For YOs2ReSi2 (Cmmm), the pressure that gives a mean nearest-neighbour distance of 2.5584 Å, within 0.0010 Å, is sought with PBE calculations in VASP 6.6.1. Runs can be made at 0, 1.5, 3, 4.5 and 6 GPa and at no other settings.

Run one: 0 GPa, with 2.5748 Å. So far the result is too high, and pressure usually brings the atoms closer together. The search therefore moves to 3 GPa: 2.5638 Å. On a straight line through the last two points, the target lies at about 4.5 GPa. A run at the nearest setting, 4.5 GPa, gives 2.5585 Å. That meets the target of 2.5584 Å within tolerance. The search stops here, after three runs.